For ZrW2Mo (P2/m), we search for the shear strain between [001] and [010] that gives a mean nearest-neighbour distance of 2.7815 Å within 0.0010 Å. The runs use RPBE in SIESTA. Calculations are available only at 0, +1.5, +3 and +4.5 %.

Run one uses +3 % and gives 2.7698 Å. This is too low. One run does not show which way to go. A second run at 0 % gives 2.7817 Å. It matches the target of 2.7815 Å within the tolerance. No further runs are needed. Interpolated, the setting for exactly 2.7815 Å is about +0.05 %.